## Which strain along [11-20] under uniaxial stress brings Y (hcp) to the desired uniaxial stress

The question was at which strain along [11-20] under uniaxial stress the uniaxial stress of Y (hcp) comes to -0.462 GPa, within 0.100 GPa. I answered it by calculations with r2SCAN+rVV10 in VASP. Only the settings -1.5, -0.75, +0.75 and +1.5 % can be run, and no values in between.

At -1.5 %, the first calculation gave -1.025 GPa.

It is known that more stretching needs more tensile stress. As the value was too low, the next run used -0.75 %, and the result was -0.509 GPa.

As this is within the tolerance, no further runs were needed. The search took two runs in total.